The question is at which thickness of a film with (010) faces the work function of HfTiSi2 (P2_1/m) equals 4.21 eV, to within 0.02 eV. It is answered by PBEsol calculations carried out in VASP. Runs are available only at the following settings: 3.7, 5.5, 7.4 and 9.2 Å.

The first run is made at 5.5 Å and gives 4.01 eV. The value is too low, and the direction of change is not yet known. A second run at 9.2 Å gives 3.79 eV.

Direction wrong. Next run on the opposite side, at 3.7 Å: 4.22 eV. The result agrees with the target of 4.21 eV within the tolerance. The search is complete after three runs.

Summary of all runs, in the order carried out:

```
thickness (Å)	work function (eV)
5.5	4.01
9.2	3.79
3.7	4.22
```